### Target volume per atom of Si (diamond): determination of the biaxial strain in the (110) plane

Calculations with SevenNet-l3i5 in SevenNet 0.13.0 determine the biaxial strain in the (110) plane at which the volume per atom of Si (diamond) comes to 20.232 Å³, within 0.040 Å³. Calculations are available only at -1.6, -0.8, 0, +0.8 and +1.6 %.

Starting at +0.8 % gives 20.634 Å³. Because stretching a crystal usually gives it more volume, a value that is too high calls for a move to −0.8 %. That setting gives 20.213 Å³.

The result is within the tolerance, so the search stops here, after two runs. Interpolation between the runs puts exactly 20.232 Å³ at about −0.728 %.